Finding the share of In replaced by Al at which AgInTe2 (I-42d) reaches a given volume per atom

To find the share of In replaced by Al that gives AgInTe2 (I-42d) a volume per atom of 34.073 Å³ within 0.200 Å³, I ran PBE calculations in VASP 6.6.1. The available settings for runs are 0, 25, 50, 75 and 100 %, and no others.

I started at 0 %, which gives 35.044 Å³. With the first run at the limit of the range giving a value that was too high, every remaining setting lies on one side of it. Next in line was 50 %, which gave 33.208 Å³. A linear estimate through the last two runs gives about 26 %. 25 % is the nearest setting there, with 34.114 Å³. This lies within the tolerance of the target, which ends the search.